**Screening crystals that contain hafnium for a target band gap**

The aim is to find, among 9 crystals that contain hafnium, a crystal whose band gap is 4.6 eV, to within 0.3 eV. Candidates are calculated one after the other using GLLB-SC in GPAW. The structures used here come from an earlier relaxation with HSE06. The table below gives the known mean atomic mass for each candidate.

| candidate | structure | mean atomic mass (u) |
|---|---|---|
| HfSi5N8 | I-4 | 31 |
| HfTiO4 | I-4m2 | 48 |
| HfSe2 | Pca2_1 | 112 |
| HfSiO4 | I4_1/amd | 45 |
| SrHfO3 | I4/mcm | 63 |
| HfTiSe4 | Pc | 90 |
| HfO2 | P4_2/nmc | 70 |
| Hf3Si3N8 | C2 | 52 |
| Hf2CN4 | P-3m1 | 61 |

As a guide, earlier results show that crystals that contain hafnium with a higher mean atomic mass mostly have a smaller band gap.

Starting with HfTiSe4, the calculation gives 0.7 eV.

Since the result is below the target, a crystal with a lower mean atomic mass comes next. Hf3Si3N8, at 52 u, gives 3.6 eV.

A straight line through the last two results puts the target at a mean atomic mass of about 39 u. Of the candidates left, HfSiO4 comes nearest, at 45 u, and gives 8.8 eV.

Drawing a straight line through the two latest results, the target should lie near a mean atomic mass of 51 u. The closest remaining candidate is HfTiO4 (48 u), which yields 4.5 eV.

That is close enough to 4.6 eV, which makes this the crystal the search was after.